The goal is an elastic constant C13 of 181 GPa for MoC (WC type), within 2 GPa. We change the pressure and calculate the elastic constant C13 with PBEsol, using VASP. The available settings are 0, 2.5, 5 and 10 GPa. No other values can be used.

The search starts at 5 GPa, with a result of 195 GPa. Too high. With only one run, the direction is unknown. So we try 2.5 GPa next and get 188 GPa. We draw a straight line through the last two results. It meets the target at about 0.0 GPa. We run at 0 GPa, the closest setting we have, and get 180 GPa. That meets the target of 181 GPa. No more runs are needed.

The table below lists all runs in the order in which they were made.

| pressure (GPa) | C13 (GPa) |
|---|---|
| 5 | 195 |
| 2.5 | 188 |
| 0 | 180 |